Searching films with (11-20) faces for a wanted ionisation energy

Here we have 9 films with (11-20) faces, and we look for one with an ionisation energy of 5.21 eV, within 0.03 eV. The ionisation energy is calculated for one candidate at a time with LAK in VASP 6.6.1. A different method, PBE, was used earlier to relax the crystal structures. Before we start, it helps to look at the band gap of each candidate. These values come from earlier calculations:

| candidate | crystal structure | film | band gap (eV) |
|---|---|---|---|
| CdZnS2(11-20) | R3m | 8.0 Å | 2.6 |
| Al2SbP(11-20) | R3m | 8.3 Å | 1.4 |
| AlGaInP3(11-20) | P3m1 | 8.0 Å | 2.0 |
| AlInAs2(11-20) | R3m | 8.4 Å | 1.7 |
| AlBAs2(11-20) | – | 9 Å, As at the surface | 0.8 |
| SiGe2Sn(11-20) | R3m | 4.2 Å, H-capped | 2.3 |
| Ga3SbAs2(11-20) | P3m1 | 8.4 Å | 1.2 |
| In2PN(11-20) | P3m1 | 5.8 Å | 0.8 |
| CsRbICl(11-20) | R3m | 5.1 Å | 4.3 |

We can use a trend seen in earlier results for films with (11-20) faces. Those with a larger band gap mostly have a higher ionisation energy, which tells us where to look.

First we calculate AlGaInP3(11-20) and get an ionisation energy of 5.86 eV. Since the result is too high, the next candidate should have a smaller band gap. We take AlBAs2(11-20) (0.8 eV) and get 5.20 eV. We have found our crystal, so the search is finished.